For Mo3Si5C8 (P3m1), the question was at which biaxial strain in the (0001) plane its mean nearest-neighbour distance would equal 1.917 Å, to within 0.001 Å. Runs with LDA in GPAW were made to answer it. The calculations were restricted to the settings -0.75, 0, +0.75 and +1.5 %, and no other values were accessible.

The first value obtained, at 0 %, was 1.903 Å. At this stage the result was too low. It is known that stretching a crystal usually moves its atoms apart, so the search moved to +1.5 %. There the value was 1.917 Å. The result lay within the tolerance of the target, so the search for 1.917 Å was complete after two runs.